**The mean nearest-neighbour distance of AlInAsP (R3m) as a function of biaxial strain in the (0001) plane**

Using PBEsol+D3(BJ) in GPAW, we search for the biaxial strain in the (0001) plane that gives AlInAsP (R3m) a mean nearest-neighbour distance of 2.4278 Å, within 0.0010 Å. The settings available for the runs were 0, +1, +2 and +3 %, and no others.

The search begins at 0 %, with a result of 2.4109 Å. The value so far is too low. Since stretching a crystal usually moves its atoms apart, the next setting should lie on the side that corrects this, so we try +2 %, which gives 2.4273 Å. That is close enough to the target of 2.4278 Å, and the search stops after two runs.